Screening crystals that contain niobium by longitudinal speed of sound

Among 14 crystals that contain niobium, the search looks for a longitudinal speed of sound of 5.828 km/s, within 0.100 km/s. Each candidate receives its own calculation with PBE in GPAW. The following table gives the volume per atom of each candidate from earlier calculations.

```
candidate   structure  volume per atom (Å³)
KNbO3             R3m                13.370
TaNbTe8          P422                30.204
Ba2NbBiO6       Fm-3m                16.274
TaNbP2             Cm                15.948
NbRh3      Cu3Au type                14.787
NbMo        CsCl type                16.763
NbP         NiAs type                15.946
NbMnAlCo        F-43m                13.153
TiNbRu2       Heusler                15.297
Ta3NbP4            C2                15.932
TaNb2B6          R-3m                 9.232
NbC         rock salt                11.224
NbW2           I4/mmm                16.663
Nb6AuPt          Pm-3                17.645
```

For crystals that contain niobium, earlier results link a larger volume per atom to a lower longitudinal speed of sound in most cases. The choice of the next candidate follows this trend.

1. NbW2 comes first and gives 5.173 km/s.
2. That is too low, so the next candidate has a smaller volume per atom: NbRh3, with a volume per atom of 14.787 Å³. It gives 6.284 km/s.
3. A linear estimate from the last two results places the target near a volume per atom of 15.557 Å³. The closest candidate left is TiNbRu2, at 15.297 Å³, which yields 5.801 km/s.

The search ends here, after three runs, with this crystal as the answer.